The question is which pressure brings the mean nearest-neighbour distance of ZrTi2N3 (P-3m1) to 2.1251 Å within 0.0010 Å. It is answered by runs with PBEsol in the unnamed code. The available settings are limited to 0, 2.5, 5 and 7.5 GPa.

The search begins at 2.5 GPa, which gives 2.1381 Å. So far the value is too high. It is known that pressure usually brings the atoms closer together. This points to 5 GPa as the next setting. The result is 2.1318 Å. A linear estimate from the last two runs puts the target at about 7.7 GPa. The closest setting on offer is 7.5 GPa. It gives 2.1256 Å. The result is close enough to the target. No further runs are needed.